### Screening films with (111) faces by electron affinity

One of 8 films with (111) faces is to be found whose electron affinity is 0.431 eV, to within 0.070 eV. r2SCAN calculations in GPAW treat one candidate at a time. All calculations use structures relaxed earlier with PBE.

Each candidate's band gap, as found in earlier calculations, is given in the table.

```
candidate,crystal structure,film,band gap (eV)
RbKS(111),–,"9 Å, K at the surface",2.3
Ge(111),diamond,"10.0 Å, H-capped",0.6
SrH2(111),fluorite,10.2 Å,2.0
C(111),diamond,"10.3 Å, H-capped",3.2
Li2O(111),antifluorite,8.0 Å,3.4
RbNaS(111),–,"9 Å, Na at the surface",2.1
CsRbS(111),–,"9 Å, Cs at the surface",2.0
Rb2S(111),–,"9 Å, Rb at the surface",2.2
```

Earlier results for films with (111) faces show that those with a larger band gap mostly have a smaller electron affinity. This guides the choice.

The search starts with Rb2S(111), which gives 0.818 eV.

To lower the result, the next crystal has a larger band gap: RbKS(111), 2.3 eV, giving 1.101 eV.

Here the rule of thumb fails: RbKS(111) moved the result away from the target. Band gap is not the whole story. The search goes on. Since the value is too high, the next candidate has a larger band gap: C(111), with 3.2 eV. Result: 0.455 eV.

With this result the target 0.431 eV is met, and this crystal is the answer.